**Searching crystals of two elements for a given volume per atom**

The question is which of 12 crystals of two elements has a volume per atom of 14.24 Å³, within 0.50 Å³. I calculated the volume per atom with PBE in the unnamed plane-wave code, one candidate at a time. For each candidate, the mean atomic mass is already available:

```
candidate   structure  mean atomic mass (u)
Ga3Tl        P6_3/mmc                 103.4
Mg2B3        P4_2/mcm                  16.2
Al2Pt            Pbam                  83.0
Ti3Br      Cu3Au type                  55.9
Si7Ge           P-43m                  33.7
Si2O             Pmmm                  24.1
MnAg2        fluorite                  90.2
GaP            P4/nmm                  50.3
HgS          wurtzite                 116.3
AgAu           P4/mmm                 152.4
SnTe2          rutile                 124.6
BeH2             P6mm                   3.7
```

Earlier results for crystals of two elements show that a higher mean atomic mass mostly goes with a larger volume per atom, so that's a useful guide for picking the next candidate. First up: Ga3Tl, with a volume per atom of 22.92 Å³. That's too high, so next is a crystal with a lower mean atomic mass: GaP, at 50.3 u. It gives 19.95 Å³. Too high. Moving to a lower mean atomic mass, the next candidate is Mg2B3 (16.2 u), which gives 14.14 Å³. This one meets the target of 14.24 Å³, so the search ends here after three runs.